**Screening crystals of space group Cm for bulk modulus**

Calculations with PBEsol in the unnamed code, carried out for one candidate at a time, are used to find which of 12 crystals of space group Cm has a bulk modulus of 97.41 GPa within 4.00 GPa.

The mean nearest-neighbour distance of every candidate is known from earlier calculations and is given in the following table.

| candidate | mean nearest-neighbour distance (Å) |
|---|---|
| In3Sn | 2.86 |
| Mg2Zn4Te3S3 | 2.43 |
| AgSi2P3 | 2.26 |
| AlIn5As2P4 | 2.48 |
| CdAg2SnTe3S | 2.59 |
| Na2Mg2SbP | 2.71 |
| Cu2HgSiTeSeS2 | 2.31 |
| Ga3InSb2As2 | 2.53 |
| ZnHg3Te2SeS | 2.56 |
| Sc3Al2InN6 | 2.14 |
| ZnCdHg4Se6 | 2.56 |
| LuYO3 | 2.19 |

In earlier work on crystals of space group Cm, crystals with a larger mean nearest-neighbour distance were mostly found to have a lower bulk modulus. The search uses this tendency to select candidates.

The first candidate is LuYO3, with a bulk modulus of 138.13 GPa.

The value lies above the target. The search therefore moves to Mg2Zn4Te3S3, with a larger mean nearest-neighbour distance of 2.43 Å, and obtains 53.38 GPa.

A linear estimate from the last two results puts the target near a mean nearest-neighbour distance of 2.31 Å. The nearest remaining candidate is Cu2HgSiTeSeS2, at 2.31 Å, which yields 68.88 GPa.

The value lies below the target. The search therefore moves to AgSi2P3, with a smaller mean nearest-neighbour distance of 2.26 Å, and obtains 94.90 GPa.

This crystal is therefore the one sought, and the search ends.